At which biaxial strain in the (001) plane does the c-axis Drude plasma energy of LiAl (Fd-3m) come to 3.33 eV, within 0.04 eV? Calculations with PBE, carried out in VASP 6.6.1, are used to answer this. Only the settings -2, -1, +1 and +2 % are available for the runs.

At +2 %, the first calculation yields 2.58 eV.

The first run, at the extreme setting, gave a value that was too low, which leaves only one direction open. The run at +1 % comes next and yields 2.67 eV.

The change was in the right direction but too small. Moving further, to -1 %, gives 3.19 eV.

A straight line through the last two runs reaches the target at about -1.5 %. The nearest available setting is -2 %, which gives 3.36 eV.

This lies within the tolerance of the target value, and no further runs are needed.